The runs below search for the biaxial strain in the (11-20) plane that gives ZnTe (wurtzite) a mean nearest-neighbour distance of 2.6588 Å, allowing 0.0020 Å either way. They were done with CHGNet 0.3.0 in the chgnet package. Calculations exist at -3, -1.5, 0, +1.5 and +3 %. Settings in between were not run.

The first setting tried is 0 %, and the result is 2.6801 Å. Because stretching a crystal usually moves its atoms apart, a value that is too high tells us which side to search next. The next setting is -1.5 %, with a result of 2.6695 Å. A linear estimate from the last two runs gives about -3.0 %. The next run is therefore at -3 %, the nearest available setting, and the result is 2.6592 Å. This meets the target of 2.6588 Å within the tolerance. The search took three runs in total.